### Dependence of the strain normal to the plane of MnCoNiW (Fmmm) on biaxial strain in the (001) plane

The biaxial strain in the (001) plane at which MnCoNiW (Fmmm) has a strain normal to the plane of 0.69 % (tolerance 0.10 %) is determined from a series of r2SCAN calculations with the unnamed code. Calculations are available only at -1.5, -0.75, +0.75 and +1.5 %.

Starting at -0.75 %, the value obtained is 0.46 %. It is known that a crystal that is stretched in a plane usually gets thinner across it. As the value so far is too low, the search continued with -1.5 %. The result was 0.97 %. No setting meets the tolerance. The neighbouring settings -1.5 % and -0.75 % bracket the target 0.69 %, but neither result is close enough. The closest is -0.75 %, with 0.46 %. Linear interpolation between the two results reaches the target at about -1.09 %.